We searched for the share of Se replaced by Sb at which the maximum gap near the Fermi level of RbAu3Se2 (P-3m1) equals 0.70 eV to within 0.03 eV. All runs used PBEsol as implemented in GPAW. The accessible settings are restricted to 0, 8.33, 16.67 and 25 %.

A first calculation at 8.33 % yielded 0.86 eV. Since one run alone gives no direction and the value was too high, a second run followed at 25 %. It yielded 0.47 eV. From the last two runs, a linear estimate puts the target at about 15.2 %. The run at the nearest setting, 16.67 %, yielded 0.71 eV. This run, at 16.67 %, gave 0.71 eV and met the target. In total, the search took three runs.